Mean nearest-neighbour distance of In7Cu2Ag2Au (P2) as a function of biaxial strain in the (001) plane

The biaxial strain in the (001) plane giving In7Cu2Ag2Au (P2) a mean nearest-neighbour distance of 2.738 Å (within 0.002 Å) is sought. Each run uses PBEsol in GPAW 26.7.0. Runs are available only at -3, -2, -1 and 0 %.

Initial setting 0 %, result 2.771 Å. Value so far is too high. Since stretching a crystal usually moves its atoms apart, the next setting is -2 %, which gives 2.737 Å. This is within the tolerance around the target of 2.738 Å, so the search ends here after two runs.